Adjusting shear strain between [001] and [110] to reach a set band gap for SiC (zinc blende)

HSE06@PBE calculations in GPAW are used to find at which shear strain between [001] and [110] the band gap of SiC (zinc blende) equals 2.21 eV, within 0.01 eV. Relaxation of the structures had been done with PBE in advance. Calculations can be carried out only at the following settings: 0, +1.5, +3 and +4.5 %.

Starting at 0 %, the result is 2.30 eV. With the first run at the end of the available range and its result too high, all remaining candidates lie on one side. +3 % is tried next and gives 2.12 eV.

A straight line through the last two runs reaches the target at about +1.5 %. The nearest available setting is +1.5 %, which gives 2.21 eV. This is within the tolerance of the target, and the search ends.